**Finding the thickness of a film with (010) faces that gives TaW2CN2 (Amm2) a chosen mean nearest-neighbour distance**

For TaW2CN2 (Amm2), we look for the thickness of a film with (010) faces that gives a mean nearest-neighbour distance of 2.12 Å, to within 0.01 Å. Each run is a MACE-MPA-0 calculation in MACE. We can carry out runs at 4.4, 8.8, 13.2 and 17.6 Å and at no other settings.

The first run, at 13.2 Å, gives 2.14 Å. The value is too high, but from one run we cannot tell the direction. So we try 8.8 Å, which gives 2.12 Å. That is close enough to the target of 2.12 Å, so we stop.